### Selection of gallium vacancies by defect formation energy

Question: which of 14 gallium vacancies has a defect formation energy of 6.597 eV, within 0.200 eV? Method: PBE in VASP, one candidate per run.

The outward shifts of the neighbours of the candidates come from earlier calculations. They are as follows.

| candidate | crystal structure | defect | mean outward shift of neighbours (Å) |
|---|---|---|---|
| AlGa4As5 | R3m | Ga vacancy (site 1 of 4), cell of 29 atoms | −0.233 |
| Ga3SbAs2 | P3m1 | Ga vacancy (site 2 of 6), cell of 35 atoms | −0.176 |
| Ta6GaPb | Pm-3 | Ga vacancy, cell of 31 atoms | 0.114 |
| LaGa2BiO6 | R3 | Ga vacancy (site 1 of 2), cell of 29 atoms | 0.191 |
| AlGa3Sb2As2 | Pmm2 | Ga vacancy (site 2 of 3), cell of 31 atoms | −0.285 |
| Ga5InN6 | Pm | Ga vacancy (site 2 of 5), cell of 23 atoms | 0.235 |
| Sc3AlGa2N6 | C2/m | Ga vacancy, cell of 35 atoms | 0.116 |
| Al2GaAs2P | Imm2 | Ga vacancy, cell of 29 atoms | −0.071 |
| GaAlN2 | P3m1 | Ga vacancy (site 2 of 2), cell of 31 atoms | 0.182 |
| Al2Ga3InN6 | P3m1 | Ga vacancy (site 2 of 3), cell of 35 atoms | 0.249 |
| Al2Ga3AsP4 | Imm2 | Ga vacancy (next to 1 As and 3 P), cell of 29 atoms | −0.159 |
| Al2Ga5As5P2 | R3m | Ga vacancy (site 5 of 5), cell of 41 atoms | −0.077 |
| GaIn2As2P | Cm | Ga vacancy (next to 4 As), cell of 23 atoms | −0.160 |
| Al2Ga4PN5 | P3m1 | Ga vacancy (site 2 of 4), cell of 35 atoms | 0.163 |

The choice is guided by earlier results for gallium vacancies. In these, a larger outward shift of the neighbours mostly comes with a higher defect formation energy.

The search starts with the Ga vacancy in Al2Ga3AsP4. The result is 4.114 eV.

Too low. The Ga vacancy in Al2Ga4PN5 is chosen next for its larger outward shift of the neighbours of 0.163 Å. The result is 3.957 eV.

The result for the Ga vacancy in Al2Ga4PN5 moved away from the target, against the rule of thumb. The outward shift of the neighbours is not all that counts. Since we are below the target, we move to a larger outward shift of the neighbours. The Ga vacancy in Al2Ga3InN6, at 0.249 Å, gives 6.838 eV.

A linear estimate from the last two results gives an outward shift of the neighbours of about 0.242 Å. The closest remaining candidate is the Ga vacancy in Ga5InN6, at 0.235 Å. The result is 6.652 eV.

This crystal is the match. The search took four runs.